Which crystal to pick among crystals of two elements for a target density

The goal here is to find, among 13 crystals of two elements, one with a density of 6.97 g/cm³, within 0.40 g/cm³. Candidates were calculated one after another with BLYP+D3(BJ) in the unnamed code. We already know the mean atomic mass for all candidates, as shown below.

\begin{tabular}{lr}
\hline
candidate & mean atomic mass (u) \\
\hline
Si3N4 (P-43m) & 20 \\
GaP (zinc blende) & 50 \\
Cu3Au (Cu3Au type) & 97 \\
CdSe (rock salt) & 96 \\
MgO (rock salt) & 20 \\
HgTe (P3\_221) & 164 \\
FePt (P4/mmm) & 125 \\
CoO (rock salt) & 37 \\
HgTe (zinc blende) & 164 \\
SrO (rock salt) & 52 \\
CaO (rock salt) & 28 \\
CdSe (wurtzite) & 96 \\
HgSe (zinc blende) & 140 \\
\hline
\end{tabular}

Among crystals of two elements, a higher mean atomic mass has mostly gone with a higher density in earlier results, and the search uses this.

1. A first calculation for HgTe (zinc blende) yields a density of 7.70 g/cm³.
2. The result lies above the target. We therefore moved to a lower mean atomic mass and tried HgSe (140 u), which gives 7.79 g/cm³.
3. Contrary to the rule of thumb, HgSe took the value further from the target. The mean atomic mass is evidently not the only factor, so the search carries on. Since the value is too high, the next candidate should have a lower mean atomic mass. That is FePt, at 125 u, and it yields 15.19 g/cm³.
4. The result for FePt moved away from the target, against the rule of thumb, so the mean atomic mass is not all that matters. The search continues. Since the value is too high, the next candidate should have a lower mean atomic mass. That is Si3N4, at 20 u, and it yields 3.38 g/cm³.
5. A straight-line estimate through the last two results lands at a mean atomic mass of about 52 u. Since SrO, at 52 u, is closest among the rest, it was run next and gave 5.07 g/cm³.
6. That is too low, so a crystal with a higher mean atomic mass comes next: CdSe (rock salt), with a mean atomic mass of 96 u. It gives 6.97 g/cm³.

This crystal meets the target of 6.97 g/cm³ and is the one we wanted. The search took six runs.